We look for the strain along [1-100] under uniaxial stress at which Sn4Se3S5 (R3m) has a mean nearest-neighbour distance of 2.6022 Å. A deviation of up to 0.0010 Å is accepted. Each run is a PBEsol calculation with VASP. The list of possible settings is fixed: -2.25, -1.5, -0.75 and 0 %. Runs at other settings are not possible.

The search begins at 0 %, with a result of 2.6077 Å.

The last result is too high. The relevant physics is that stretching a crystal usually moves its atoms apart. -0.75 % lies on the side this suggests. Its result is 2.6042 Å.

A linear estimate from the last two points puts the target near -1.18 %. We run -1.5 %, the closest setting. It gives 2.5988 Å.

The search ends without a match. The target, 2.6022 Å, falls between the results for the neighbouring settings -1.5 % and -0.75 %. Both miss it by more than the tolerance. -0.75 % comes closest, at 2.6042 Å. Interpolating linearly gives about -1.03 %.